The volume per atom of Lu2Si2O7 (C2/m) and the pressure that delivers it

The aim here is to find the pressure at which Lu2Si2O7 (C2/m) has a volume per atom of 11.6 Å³, give or take 0.1 Å³, using calculations with PBEsol in the unnamed plane-wave code. Only certain settings are open to the calculations here, namely 0, 4, 8, 12 and 16 GPa.

The first run, at 0 GPa, gives 12.5 Å³.

Because pressure lowers the volume per atom, a value that is too high points towards 4 GPa. Running that setting yields 12.2 Å³.

The linear estimate from the two latest runs is about 12.0 GPa. Running at 12 GPa, the nearest possible setting, gives 11.6 Å³.

That lies within the tolerance, and no further runs are needed.

Here, for completeness, are all the calculations in the order they were done.

```
pressure (GPa)	volume per atom (Å³)
0	12.5
4	12.2
12	11.6
```